**Selecting from crystals of four elements by formation energy**

The question is which of 15 crystals of four elements reaches a formation energy of -1.802 eV/atom, with a tolerance of 0.100 eV/atom. MACE-MPA-0 calculations in MACE 0.3.16 test one candidate at a time.

Earlier calculations supply the mean nearest-neighbour distance for all candidates, which are listed here.

| candidate | mean nearest-neighbour distance (Å) |
|---|---|
| BaGe2PbO6 (Fm-3m) | 2.14 |
| Mn3Pt3SbP2 (P-6) | 2.48 |
| KInP2O7 (C2) | 1.71 |
| Al2CdSnO6 (P-6m2) | 2.01 |
| Sc3Al2GaN6 (C2/m) | 2.14 |
| Mg3Cd3Se4S2 (Cm) | 2.55 |
| Sr2ZrTiO6 (I4/m) | 2.13 |
| Al2NiPtRu (I4mm) | 2.51 |
| Pb4TeSeO2 (P2/m) | 2.68 |
| Nb2CrCN2 (Imm2) | 2.11 |
| BaAl2SiPb (P3m1) | 2.74 |
| Ga2In3AsN4 (Imm2) | 2.14 |
| ZrTiNb2O8 (I-42m) | 1.97 |
| Al2Ga3Sb3As2 (R3m) | 2.57 |
| Zn5CdSe3S3 (P3m1) | 2.43 |

Earlier results for crystals of four elements show that those with a larger mean nearest-neighbour distance mostly have a higher formation energy, and this guides the choice.

The search starts with Ga2In3AsN4, which gives -0.087 eV/atom. That lies above the target. Choosing a smaller mean nearest-neighbour distance leads to KInP2O7, at 1.71 Å, which gives -2.293 eV/atom. The result is too low. Next is ZrTiNb2O8, whose mean nearest-neighbour distance is larger at 1.97 Å, and it gives -2.893 eV/atom. Against expectation, the value for ZrTiNb2O8 moves off target. Other factors besides mean nearest-neighbour distance play a part, and the search goes on. Since the value is too low, Nb2CrCN2 follows, with its larger mean nearest-neighbour distance of 2.11 Å. The result is -0.633 eV/atom. A linear estimate puts the target near a mean nearest-neighbour distance of 2.04 Å, so Al2CdSnO6, the nearest remaining at 2.01 Å, comes next. The result is -1.739 eV/atom. This crystal is the one that was looked for, so the search ends here.